Sought is the biaxial strain in the (0001) plane that brings the density of ZnCdSe2 (P3m1) to 5.730 g/cm³, to within 0.010 g/cm³, as calculated with PBEsol in GPAW 26.7.0. The setting must be one of -3.6, -2.4, -1.2 and 0 %, as no other runs are possible.

At 0 %, the first run gives 5.554 g/cm³.

Here the value is too low. It is known that stretching a crystal usually lowers its density, so -1.2 % is chosen next. The run gives 5.640 g/cm³.

A straight line through the last two runs reaches the target at about -2.5 %. The nearest available setting is -2.4 %, which gives 5.729 g/cm³.

The search therefore ends here, after three runs, with a result close enough to 5.730 g/cm³.